Which of 11 crystals of space group R32 has a density of 17.292 g/cm³, within 0.500 g/cm³? Candidates are calculated one by one with LDA in GPAW 26.7.0.

Mean atomic mass, already available, per candidate:

```json
[
  {"candidate": "Au5Sb", "mean atomic mass (u)": 184.44},
  {"candidate": "ScGaO3", "mean atomic mass (u)": 32.54},
  {"candidate": "TaV2N3", "mean atomic mass (u)": 54.14},
  {"candidate": "TaW2N3", "mean atomic mass (u)": 98.44},
  {"candidate": "Au5Sn", "mean atomic mass (u)": 183.93},
  {"candidate": "LaYAl2O6", "mean atomic mass (u)": 37.78},
  {"candidate": "LaAl2InO6", "mean atomic mass (u)": 40.37},
  {"candidate": "AlInO3", "mean atomic mass (u)": 37.96},
  {"candidate": "BaCO3", "mean atomic mass (u)": 39.47},
  {"candidate": "ScAlO3", "mean atomic mass (u)": 23.99},
  {"candidate": "LaYCo2O6", "mean atomic mass (u)": 44.17}
]
```

Earlier results for crystals of space group R32 show that a higher mean atomic mass mostly comes with a higher density. This guides the choice of candidate.

The first crystal calculated is LaAl2InO6, with a density of 6.566 g/cm³.

This lies below the target. A crystal with a higher mean atomic mass is tried next: Au5Sn, at 183.93 u. The result is 17.335 g/cm³.

Target met. This crystal ends the search after two runs.